**Which of the crystals that contain cadmium has the wanted volume per atom**

The question was which of 12 crystals that contain cadmium had a volume per atom of 29.7 Å³, within 0.7 Å³. I calculated the volume per atom for one candidate at a time with r2SCAN in VASP.

Here is the mean atomic mass for each candidate, which was known beforehand.

| candidate | mean atomic mass (u) |
|---|---|
| AlCd2AgTe4 (I-42m) | 109 |
| CdAg2SnSe4 (Ama2) | 95 |
| VCdO3 (Cmcm) | 42 |
| LiCdSb (P6_3mc) | 80 |
| CaCdO2 (P4/mmm) | 46 |
| Ba2CdS3 (Pnma) | 81 |
| Li4Cd2GeSnS8 (Pm) | 44 |
| Cd5Se3S2 (C2/m) | 86 |
| Cd5HgTe6 (C2/m) | 127 |
| CdAg3 (Cu3Au type) | 109 |
| CdSnSe2 (P-4m2) | 97 |
| CdSnTe2 (P4/mmm) | 122 |

For crystals that contain cadmium, a higher mean atomic mass had mostly gone with a larger volume per atom in earlier results. I chose candidates with that in mind.

1. I started with Cd5Se3S2, which gave 22.0 Å³.
2. Too low, so I moved to a higher mean atomic mass and tried CdSnTe2, whose mean atomic mass is 122 u. The result was 30.0 Å³.

Since that was close enough to 29.7 Å³, this crystal was the one sought.